Share of O replaced by N as a handle on the maximum gap near the Fermi level of Sc2SiGeO7 (Cm)

I looked for the share of O replaced by N that brings the maximum gap near the Fermi level of Sc2SiGeO7 (Cm) to 2.630 eV, within 0.040 eV, using LDA in SIESTA 5.4.2. Structural relaxation was done separately, with r2SCAN, before any of these values were calculated. The calculations can only be done at 0, 4.76, 7.14 and 14.29 %. Any answer has to come from that set.

First run: 4.76 %, giving 2.778 eV. Too high. With only one point it isn't clear which way to move, so I tried 7.14 % next and got 2.726 eV.

The linear estimate from the last two runs is about 11.5 %. I used the nearest available setting, 14.29 %, and got 2.632 eV. That's within the tolerance, so the search is done.